The question here is which of 13 crystals of space group Pmma has a formation energy of -1.07 eV/atom, within 0.10 eV/atom. The formation energy was calculated with SevenNet-l3i5 in SevenNet 0.13.0, for one candidate at a time.

Earlier calculations give the mean nearest-neighbour distance of every candidate. These values are collected in the table below.

```
candidate,mean nearest-neighbour distance (Å)
NbRh,2.7659
LaTiNO2,2.0895
TaNbO4F2,1.9776
SnSiO4,1.7179
LaHfNO2,2.1664
TiSiO4,1.6889
CuAgSn2,2.7069
CuAuSn2,2.7276
NbCd,2.8448
KNaLi2Te2,3.0122
TaNbN2,2.2249
Ni2CuGe2,2.4383
LaZrNO2,2.1741
```

In earlier results for crystals of space group Pmma, the mean nearest-neighbour distance and the formation energy mostly rise together, so that a larger mean nearest-neighbour distance goes with a higher formation energy. We use this to pick candidates.

1. The search begins with NbRh. Its formation energy is -0.40 eV/atom.
2. This is too high, so the next candidate should have a smaller mean nearest-neighbour distance. We chose Ni2CuGe2, with a mean nearest-neighbour distance of 2.4383 Å, which gives -0.24 eV/atom.
3. The result for Ni2CuGe2 moved away from the target, against the rule of thumb, so the mean nearest-neighbour distance is not all that matters here. The search continues nonetheless. Since the result is too high, we moved to a smaller mean nearest-neighbour distance and calculated LaHfNO2 (2.1664 Å), obtaining -2.75 eV/atom.
4. From the last two results, a straight line suggests a mean nearest-neighbour distance of about 2.3484 Å. The nearest candidate still available is TaNbN2, with 2.2249 Å, and its result is -1.09 eV/atom.

This crystal is the one we were looking for, and the search ends here.